# The surface energy across films with (110) faces and a match to the target

The question was which of these 13 films with (110) faces reaches a surface energy of 0.62 J/m², give or take 0.08 J/m². I worked through them one by one with PBE in VASP.

For each candidate, the mean nearest-neighbour distance is known from calculations done before:

```
candidate,crystal structure,film,mean nearest-neighbour distance (Å)
ZnFeNiSn(110),P4mm,8.6 Å,2.529
Ta(110),bcc,9.3 Å,2.784
ZnNiCuPt(110),Pmm2,4.3 Å,2.564
Zr2TiN3(110),I4/mmm,6.8 Å,2.156
In2Se3(110),Imm2,11.6 Å,2.569
Al3Co(110),P4/mmm,7.8 Å,2.517
CsRb(110),CsCl type,20.3 Å,5.086
MgPb2Te2Se(110),I4mm,9.4 Å,2.917
Li(110),bcc,14.6 Å,2.916
LaHg(110),CsCl type,8.3 Å,3.315
CdAuSb(110),half-Heusler,9.4 Å,2.834
Ti2CN(110),P4/mmm,6.4 Å,2.094
Fe2Ni3(110),I4/mmm,7.1 Å,2.464
```

I chose with one rule in mind: for films with (110) faces, earlier results show the mean nearest-neighbour distance and the surface energy mostly move in opposite directions, so a larger mean nearest-neighbour distance points to a lower surface energy.

First up was Fe2Ni3(110), at 2.31 J/m². The result exceeded the target, and a candidate with a larger mean nearest-neighbour distance was chosen, CsRb(110) at 5.086 Å. This gave 0.07 J/m². As the last result was too low, the search moved to a smaller mean nearest-neighbour distance and took LaHg(110) (3.315 Å), giving 0.66 J/m². That makes this the crystal I was after, matching 0.62 J/m² closely enough.